**Matching a target formation energy within crystals that contain calcium**

Using MACE-MPA-0 in MACE 0.3.16, I calculate the formation energy of one candidate at a time, looking among 12 crystals that contain calcium for a value of -1.12 eV/atom within 0.10 eV/atom.

Earlier calculations supply the following mean nearest-neighbour distances for the candidates.

| candidate | structure | mean nearest-neighbour distance (Å) |
|---|---|---|
| Ba2SrCaTi4O12 | I4/mmm | 2.141 |
| Ca2HfRuO6 | C2/m | 2.088 |
| Ca4BiAs | I4mm | 3.137 |
| SrCaMg4 | P6_3mc | 3.330 |
| Ca5ZnO6 | Amm2 | 2.224 |
| Ca4B3SbO10 | Cm | 1.668 |
| Ca2NbBiO6 | P4/mmm | 2.230 |
| Ca3ZnO4 | P-43m | 2.148 |
| BaCa2P2 | Cmc2_1 | 2.944 |
| Ba2CaHf3O9 | Amm2 | 2.202 |
| NaCa2Nb3O10 | P4/mmm | 2.086 |
| CaRu2PbO6 | Imm2 | 2.096 |

Earlier results for crystals that contain calcium show that those with a larger mean nearest-neighbour distance mostly have a higher formation energy. I use this to guide the choice.

The search begins with Ca3ZnO4, with a formation energy of -2.55 eV/atom. Too low. I pick BaCa2P2, with a larger mean nearest-neighbour distance of 2.944 Å, and get -1.09 eV/atom. That puts it within the tolerance of the target, so this is the crystal sought, found after two runs.